The question is which of 12 crystals of space group Ima2 has a density within 0.3 g/cm³ of 13.6 g/cm³. PBEsol calculations in the unnamed code are done for one candidate at a time.

For all candidates the mean atomic mass is known in advance. The values are:

| candidate | mean atomic mass (u) |
|---|---|
| CoPtB | 88 |
| TiCoMo | 68 |
| TiSiC2 | 25 |
| HfWSi | 130 |
| Ca2In2O5 | 43 |
| TiPbN2 | 71 |
| Sr2In2O5 | 54 |
| CoNiB | 43 |
| InCuSe2 | 84 |
| Ba2In2O5 | 65 |
| FeNiB | 42 |
| Ga2AsP | 61 |

The choice was guided by earlier results for crystals of space group Ima2, in which a higher mean atomic mass mostly comes with a higher density.

The first calculation is for Ga2AsP and gives 4.8 g/cm³.

The value is under the target. Next is HfWSi, whose mean atomic mass is higher, at 130 u. The result is 13.5 g/cm³.

The result matches the target of 13.6 g/cm³, so this is the crystal sought. The search took two runs.